We look for the biaxial strain in the (001) plane at which Si2GeN4 (P2_1/m) has a strain normal to the plane of 0.76 %, within 0.20 %. The runs use GFN1-xTB in tblite 0.8.0. Admissible settings: -2, -1, +1 and +2 %. No intermediate values can be computed.

A first calculation at -2 % returns 1.66 %. The last result is too high, and a crystal that is stretched in a plane usually gets thinner across it. Accordingly, +1 % is tried next. It yields -0.81 %.

From the last two runs, a straight line puts the target near -0.9 %. Taking the closest setting, -1 %, gives 0.82 %. The deviation from the target 0.76 % is within the tolerance. The search ends here.